This brief seeks the biaxial strain in the (110) plane that brings the density of CaO (rock salt) to 3.47 g/cm³ within 0.01 g/cm³, using rigid-ion Morse in LAMMPS. Runs can be performed only at -3.6, -2.4, -1.2 and 0 %.

At 0 %, the first result is 3.42 g/cm³.

The value so far is too low. Since stretching a crystal usually lowers its density, the next setting is -1.2 %, which gives 3.47 g/cm³.

This is within the tolerance, so the search ends.